Which pressure brings the minimum optical phonon frequency of ZrPtGe (half-Heusler) to its target value

For ZrPtGe (half-Heusler) we set out to find the pressure at which its minimum optical phonon frequency reaches 185.7 cm⁻¹, within 0.6 cm⁻¹, by calculation with PBEsol in VASP 6.6.1. The set of settings we were able to run comprises 0, 2, 4 and 6 GPa and nothing else.

We began at 2 GPa and obtained 181.8 cm⁻¹. That was lower than wanted, but one run could not show which way to go, so we probed at 6 GPa as well and found 189.6 cm⁻¹.

A straight line through the last two runs reaches the target at about 4.0 GPa. The nearest available setting is 4 GPa, and the run there gave 185.7 cm⁻¹. The target of 185.7 cm⁻¹ is therefore met at 4 GPa, where the value is 185.7 cm⁻¹, and three runs were needed to get there.